The task is to find the pressure at which GaSb (zinc blende) has a minimum direct gap of 0.20 eV, within 0.02 eV. Each trial is a PBEsol calculation in Quantum ESPRESSO 7.5. It should be borne in mind that the computations are limited to 1, 2, 3 and 4 GPa.

At 2 GPa the calculation gives 0.27 eV.
This is too high, and a single run cannot tell us which way to go, so a second run is made at 4 GPa. It gives 0.49 eV.
A straight line through the last two runs reaches the target at about 1.4 GPa. The nearest available setting is 1 GPa, which gives 0.15 eV.
The target of 0.20 eV lies between the results for 1 GPa and 2 GPa, which are neighbouring settings, but neither result is within the tolerance. The closer of the two is 1 GPa, with 0.15 eV. A straight line between the two results reaches the target at about 1.4 GPa.